Looking among crystals that contain carbon for one with a given effective electron mass

To find a crystal among 11 crystals that contain carbon with an effective electron mass of 1.817 mₑ (within 0.040 mₑ), I calculated candidates one at a time using GLLB-SC in GPAW 26.7.0. For the structures themselves, a prior relaxation with HSE06+D3 was used.

The table below lists the band gap of each candidate, as known from earlier calculations.

```
candidate,band gap (eV)
HgH6C2 (P2_1/c),6.915
Te2C (P4_2/mnm),1.740
CS2 (P4_2/mnm),4.776
ZnH6C2 (P2_1/c),7.138
Se2C (rutile),3.738
CO2 (rutile),11.299
MgH6C2 (P2_1/c),6.397
PH2SeC8F3 (P-1),2.272
CO2 (P4_2/mnm),11.313
Se2C (P4_2/mnm),3.740
CS2 (rutile),4.776
```

Going by earlier results for crystals that contain carbon, those with a larger band gap mostly have a smaller effective electron mass. This guides which one to try.

1. The first candidate is ZnH6C2, and its effective electron mass comes out as 0.925 mₑ.
2. Too low. Moving to a smaller band gap, the next candidate is CS2 (rutile) at 4.776 eV, giving 1.789 mₑ.

This crystal matches 1.817 mₑ within tolerance, which ends the search.